# Finding a crystal with a given band gap among crystals that contain indium

This search asks which of 10 crystals that contain indium reaches a band gap of 0.440 eV, within 0.020 eV. We use PBEsol in VASP 6.6.1 and calculate one candidate at a time.

Before starting, it helps to look at the formation energy of the candidates, which earlier calculations have already provided.

```
candidate       structure  formation energy (eV/atom)
AlGa2InAs4           P3m1                     -0.2819
In5SbAsP3             R3m                     -0.1409
GaIn2SbN4            P3m1                      0.1279
Al3InCu2Au2Te8         C2                     -0.2401
AlInSe3               R3c                     -0.6216
CaAlInTe2S2            C2                     -0.9089
AlInAs2             F-43m                     -0.2928
LiIn5Te8               C2                     -0.3532
YSc4AlInN7             Cm                     -1.5490
InBiSbAs              R3m                      0.0676
```

Among crystals that contain indium, earlier results show that the band gap is mostly smaller when the formation energy is higher. This guided which candidate we tried.

The calculation for CaAlInTe2S2, the first candidate, gives 2.248 eV. That lies above the target, so we move to GaIn2SbN4, which has a higher formation energy of 0.1279 eV/atom. The calculation gives 0.000 eV. A straight line through the last two results puts the target at a formation energy of about -0.0750 eV/atom. Of the candidates left, In5SbAsP3 comes nearest, with -0.1409 eV/atom, and it gives 0.000 eV. This is too low, so we next take a crystal with a lower formation energy: LiIn5Te8, whose formation energy is -0.3532 eV/atom. It gives 0.430 eV. So this is the crystal that was sought, and the search ends at this point.